Finding a crystal with the right band gap among crystals of space group P-43m

The task is to pick, from 13 crystals of space group P-43m, the one whose band gap is 1.3 eV within 0.1 eV. We work through the candidates one by one, using HSE06 in VASP. The structures used here were relaxed beforehand with r2SCAN, another method. For every candidate, the mean atomic mass is already known. The table lists it.

| candidate | mean atomic mass (u) |
|---|---|
| Ga3InSb4 | 101.38 |
| Ge3P4 | 48.83 |
| Mg3HgTe4 | 97.99 |
| Mg4Te3Se | 69.87 |
| Si3GeC4 | 25.62 |
| TaCu3Se4 | 85.93 |
| Zn3BeS4 | 41.67 |
| MgBe3Se4 | 45.90 |
| TaSi3Ge4 | 69.47 |
| GaIn3Sb4 | 112.65 |
| SiGe3C4 | 36.75 |
| Mg3Cd5Si4 | 62.28 |
| In4Bi3As | 145.14 |

For crystals of space group P-43m, earlier results suggest that a higher mean atomic mass usually goes with a smaller band gap. This helps us decide which candidate to try.

First up is GaIn3Sb4, for which we obtain 0.4 eV. To bring the value up toward the target, we try TaCu3Se4, with a lower mean atomic mass of 85.93 u. The result is 1.2 eV. This is within the tolerance of the target, so this crystal is the one we were looking for.